The aim is to find the pressure at which the lattice parameter a of NaLiNb2O6 (R3) reaches 5.312 Å, within 0.006 Å. This is determined by calculations with PET-OMAD-S in UPET 0.3.1. Results may be obtained at 0, 2, 4 and 8 GPa, but not at intermediate or other settings.

At 4 GPa, the first run yields 5.279 Å. At this stage the result was too low. It is known that pressure usually shortens the lattice parameters. Accordingly, the search moved to 2 GPa, where the calculated value was 5.310 Å. As this is within the tolerance of the target value, no further runs were made. The search required two runs.